### Search among crystals of three elements for a target minimum direct gap

Among 11 crystals of three elements, one with a minimum direct gap of 0.822 eV, within 0.200 eV, was sought. Candidates were calculated one after another with LAK in VASP. All structures were taken from prior relaxations with PBEsol. Each candidate's mean atomic mass was available in advance and is tabulated here.

```
candidate  structure  mean atomic mass (u)
LiTaO3           R3c                    47
InBiS3        P2_1/m                    84
Si5Ge6Sn          C2                    58
BaClF         P4/nmm                    64
InCuO2          R-3m                    53
Pb3Te2Se      I4/mmm                   159
Sr4Sb2O       I4/mmm                    87
TiZnO3          C2/m                    32
Al3BN4            Pm                    18
Li7VO6            R3                    14
MgPt3O6         Cmmm                    71
```

The choice of candidates followed a trend seen in earlier results for crystals of three elements: where the mean atomic mass was higher, the minimum direct gap was mostly smaller.

First, InBiS3 was calculated. Its minimum direct gap came out as 2.225 eV. Too high. A higher mean atomic mass was sought, and Sr4Sb2O, at 87 u, gave 1.463 eV. The result lay above the target. The next candidate, Pb3Te2Se, had a higher mean atomic mass (159 u) and gave 0.836 eV. This was the crystal sought, and the search for 0.822 eV ended after three runs.